Among 10 crystals that contain carbon, the workflow seeks one with a Young's modulus within 10 GPa of 424 GPa, calculating the Young's modulus with PET-OMat-S in UPET for one candidate at a time. From earlier calculations, the candidates have the following values of formation energy:

```
candidate  structure  formation energy (eV/atom)
Hf2Ti2C3N       R-3m                      -1.167
NbCr3C4         Pmmm                       0.042
TaSiC2         P-4m2                       0.150
Hf6C5N          C2/m                      -1.190
ZrTaNbVC4        R3m                      -0.612
Y6AlGaC2      P4/mmm                      -0.493
Si5Sn2C           Pm                       0.317
Zr7HfC5N3         Cm                      -1.314
Cr4AlGeC2      P-6m2                      -0.164
Si5Sn2C3          Cm                       0.290
```

Within crystals that contain carbon, candidates with a higher formation energy have mostly shown a lower Young's modulus in earlier results, which directs the selection.

Starting with Si5Sn2C, the result is 109 GPa. Since the value is too low, the next candidate is Hf2Ti2C3N, whose formation energy is lower (-1.167 eV/atom). Result: 412 GPa. A straight line through the last two results puts the target at a formation energy of about -1.226 eV/atom. Of the remaining candidates, Hf6C5N comes nearest (-1.190 eV/atom) and gives 428 GPa. This is the crystal being looked for. The search ends after three runs.